Search over biaxial strain in the (001) plane for a target volume per atom in SiO2 (rutile)

The search described below seeks the biaxial strain in the (001) plane at which SiO2 (rutile) has a volume per atom of 7.42 Å³, within 0.02 Å³, with every run done with non-SCC DFTB in DFTB+ 25.1. Runs are available at -0.8, 0, +0.8 and +1.6 % and at no other settings, which means the setting in question can only be one of these.

The initial run is made at 0 % and gives 7.48 Å³.

It is known that stretching a crystal usually gives it more volume. With the current value too high, this pointed the search toward −0.8 %, and the run there gave 7.37 Å³. No available setting met the tolerance. The target 7.42 Å³ lies between the results for −0.8 % and 0 %, which are neighbours among the settings, but neither came close enough. The nearer of the two is −0.8 %, at 7.37 Å³, and a straight line between the two results reaches the target at about −0.44 %.